Question: which of these 12 point defects in crystals that contain arsenic reaches a change in volume per atom of 1.135 %, within 0.100 %? We answer it with SevenNet-l3i5 in SevenNet, one candidate per run.

The table below shows the distance to the site's neighbours for each candidate. These values come from earlier calculations.

```
candidate    crystal structure                                                             defect  mean distance to neighbours (Å)
AlAs                  wurtzite                                         Zn-doped, cell of 36 atoms                            2.497
AlGaSbAs                  Pmm2  Sn-doped, −3% biaxial strain in the (001) plane, cell of 32 atoms                            2.653
ZnGeAs2                  I-42d                                         Al-doped, cell of 32 atoms                            2.491
CrNiAs                   P-62m                                         Pb-doped, cell of 27 atoms                            2.573
Ga3In3As2P4               P3m1                                         Sb-doped, cell of 36 atoms                            2.763
AlB3As2P2                  R3m                                         Ge-doped, cell of 32 atoms                            2.108
AlGa4InAs6                P3m1                                                            16.7% S                            2.488
Al3InAs4                    Cm                                                           16.7% Zn                            2.510
Al3B2As3P2                 R3m                                          C-doped, cell of 30 atoms                            1.617
In2SbAs                    R3m                                         Hg-doped, cell of 28 atoms                            2.741
Ga3SbAs2                  P3m1                                                             25% Ge                            2.486
PbAs2O6                  P-31m                                         Ti-doped, cell of 27 atoms                            1.978
```

This rule holds for point defects in crystals that contain arsenic in earlier results: if the distance to the site's neighbours is larger, the change in volume per atom is mostly larger too. It guides the search. For Hg-doped In2SbAs, the first candidate, the change in volume per atom is -0.413 %. This is too low. So we pick a crystal with a larger distance to the site's neighbours: Sb-doped Ga3In3As2P4, with 2.763 Å. It gives 1.170 %. With 1.170 %, Sb-doped Ga3In3As2P4 meets the target. In total we made two runs.